The mean nearest-neighbour distance of ZrHfN2 (P4/mmm) is to be brought to 2.2601 Å, within 0.0010 Å, by choosing the biaxial strain in the (001) plane. Each run is a PBE calculation in Quantum ESPRESSO. Only 0, +1, +2 and +3 % may be used as settings for the runs.

The first run, at 0 %, gives 2.2831 Å. The first run, at the outermost setting, gave a value that is too high. With that, the search can only move in one direction. Next comes +2 %, with a result of 2.2695 Å. Linearly, the target would lie at about +3.4 %. The closest setting available is +3 %. It gives 2.2603 Å. This is within the tolerance of the target, so the search ends here.